For TiVO4 (Pc), the volume per atom depends on strain along [010] under uniaxial stress. Which value gives 10.461 Å³, within 0.004 Å³? PET-OMat-S calculations in UPET decide. Each run must use one of the listed settings. These are -2.25, -1.5, -0.75 and 0 %.

The search begins at 0 %, with a result of 10.542 Å³. We know that stretching a crystal usually gives it more volume. The current value is too high. This points to −1.5 % as the next setting. The result is 10.490 Å³. By a straight line through the last two points, the target lies at about −2.34 %. The run at −2.25 %, the nearest setting, gives 10.461 Å³. Close enough. The target of 10.461 Å³ is reached, and the search ends after three runs.